## Which biaxial strain in the (0001) plane gives TaSe2 (R-3m) the mean nearest-neighbour distance we want?

We want to know at which biaxial strain in the (0001) plane the mean nearest-neighbour distance of TaSe2 (R-3m) comes to 2.606 Å, allowing 0.001 Å either way. rev-vdW-DF2 calculations in Quantum ESPRESSO will tell us. You can only run the calculation at the following settings: -1.6, -0.8, 0, +0.8 and +1.6 %.

The first run, at -1.6 %, gives 2.595 Å. So far the value is too low. Since stretching a crystal usually moves its atoms apart, the next run uses -0.8 %, which gives 2.599 Å. From a straight line through the last two points, the target should lie near +0.60 %. The closest setting we can use is +0.8 %, and there the result is 2.607 Å. That meets the target of 2.606 Å within the tolerance, and the search ends.